**Which of the crystals that contain selenium has the wanted longitudinal speed of sound?**

The task: find, among 9 crystals that contain selenium, a crystal whose longitudinal speed of sound is 3.3 km/s, within 0.1 km/s. Each candidate gets its own PET-OMat-S calculation in UPET 0.3.1.

We already know the mean atomic mass of every candidate, as the table shows.

| candidate | structure | mean atomic mass (u) |
|---|---|---|
| CdPbSeS | P4/mmm | 107.7 |
| CdAg2SnSe4 | Aem2 | 95.3 |
| NaLaW2Se8 | I-4 | 96.8 |
| CdHg3Se4 | P-43m | 128.8 |
| Cd5HgTe4Se2 | P3m1 | 119.2 |
| Cd8Te3Se4S | R3m | 101.9 |
| MgCdSeS | P3m1 | 61.9 |
| Mg2Zn2TeSe3 | Fmm2 | 68.0 |
| Mg5TeSe2S2 | I-4m2 | 47.1 |

The choice follows a trend seen in earlier results for crystals that contain selenium. Those with a higher mean atomic mass mostly have a lower longitudinal speed of sound.

We begin the search with Mg5TeSe2S2 and obtain 4.7 km/s.

We need a lower value, so we choose Cd8Te3Se4S, with a higher mean atomic mass of 101.9 u. Its result is 3.3 km/s.

That value matches the target, 3.3 km/s, and the search ends after two runs.